An in-plane stress of −4.1 GPa, within 0.4 GPa, is targeted for AlGaSbP (R3m) by varying the biaxial strain in the (10-10) plane. All runs were made in UPET with PET-OMat-S. Only a fixed set of settings can be used for the runs, namely -3, -1.5, +1.5 and +3 %.

The initial run was done at −1.5 % and yields −1.9 GPa.

The value so far is too high. Since more stretching needs more tensile stress, the next run uses −3 %, which gives −4.0 GPa. The result is close enough to the target of −4.1 GPa, and two runs were needed in total.